It is to be determined at which biaxial strain in the (0001) plane an in-plane stress of -7.12 GPa ± 0.60 GPa is obtained for MgZnSn2O6 (R3). PET-OMat-S calculations are run in UPET for this. The runs are restricted to -2, -1, +1 and +2 %.

At +2 %, a value of 6.18 GPa is found in the first run.

It is known that more stretching needs more tensile stress. With the current value too high, the search was therefore moved to -1 %, which gave -3.34 GPa.

The last two runs are joined by a straight line, which meets the target at about -2.2 %. The nearest setting, -2 %, gives -6.81 GPa.

This result is accepted, as it falls within the tolerance of the target. The search required three runs.